Selecting from crystals of space group P6/mmm by density

The question here is which of 11 crystals of space group P6/mmm has a density of 9.10 g/cm³, within 0.20 g/cm³. The density is calculated for one candidate at a time with r2SCAN in GPAW.

Already known for every candidate, the mean atomic mass is given in the following table.

| candidate | mean atomic mass (u) |
|---|---|
| LaZn3Si2 | 65.2 |
| LaPt3B | 147.0 |
| LaCu2 | 88.7 |
| InBi2 | 177.6 |
| LiZn2 | 45.9 |
| Ti | 47.9 |
| LuB2 | 65.5 |
| PbSb | 164.5 |
| MgCu2 | 50.5 |
| LaGa2 | 92.8 |
| YSi2 | 48.4 |

For crystals of space group P6/mmm, a higher mean atomic mass has mostly been found together with a higher density in earlier results. The search uses this to decide which candidate to calculate next.

The search starts with YSi2, and the calculation gives 4.19 g/cm³.

Since the result lies below the target, a crystal with a higher mean atomic mass is taken next: PbSb, at 164.5 u, which gives 9.01 g/cm³.

Since the result lies within the tolerance around the target of 9.10 g/cm³, this crystal is the one sought, and the search is complete.